Finding a set density among crystals of space group Cmcm

This search covers 11 crystals of space group Cmcm. The target density is 4.140 g/cm³, within 0.300 g/cm³. Candidates are calculated one after the other with PBEsol in VASP 6.6.1.

The mean atomic mass is already known for each candidate:

```
candidate	mean atomic mass (u)
GaIn2	99.79
Li4TiO4	15.51
ScHf3N	118.89
K2PbO3	55.57
In2CuP	81.04
AgAuS	112.30
MoO3	35.99
InAs	94.87
HfPt	186.79
MgBi2	147.42
Ca3VN3	30.46
```

Earlier data on crystals of space group Cmcm: mean atomic mass and density mostly rise together. So a higher mean atomic mass points to a higher density. This guides the selection.

1. First candidate: AgAuS. Its density comes out at 9.377 g/cm³.
2. The last result is too high, so the search moves to a lower mean atomic mass. MoO3 (35.99 u) gives 4.245 g/cm³.

This crystal meets the target. The search is complete.